We ask at which pressure the density of Li2TiGeO5 (P4/nmm) reaches 3.685 g/cm³ within 0.020 g/cm³, and answer this with PBEsol calculations in VASP 6.6.1. We compute this quantity only at 0, 5, 10 and 15 GPa.

The search begins at 15 GPa, which yields 4.155 g/cm³. So far the value is too high. The known trend that pressure raises the density points toward 10 GPa, and the run there produces 4.028 g/cm³.

The straight line through the two most recent points crosses the target at roughly -3.5 GPa. Running at 0 GPa, as close as the settings allow, gives 3.688 g/cm³. This run satisfies the tolerance and completes the search.